**Screening crystals that contain niobium for a target volume per atom**

Task: find which of 12 crystals that contain niobium has a volume per atom of 10.2 Å³, within 0.4 Å³. The volume per atom is calculated for one candidate at a time, with PBEsol in VASP.

The mean atomic mass of each candidate is already known:

| candidate | structure | mean atomic mass (u) |
|---|---|---|
| NbH | Cmme | 46.96 |
| NbSb | wurtzite | 107.33 |
| NbH2 | CdI2 type | 31.64 |
| NbP | CsCl type | 61.94 |
| NbPb | P4/mmm | 150.05 |
| NbTe4 | P4/mcc | 120.66 |
| NbRu | P4/mmm | 96.99 |
| TiNb | Cmmm | 70.39 |
| K8Ta5Nb3O24 | Cm | 47.01 |
| NbP | zinc blende | 61.94 |
| NbSi2 | P6_422 | 49.69 |
| NbRu3C | Pm-3m | 81.63 |

Earlier results for crystals that contain niobium show that a higher mean atomic mass mostly goes with a larger volume per atom. This guides the choice. First candidate: NbP (zinc blende). Its volume per atom is 21.1 Å³. Too high, so we look for a lower mean atomic mass. NbH has 46.96 u. It gives 10.2 Å³. This is the crystal that was looked for. The search ends after two runs.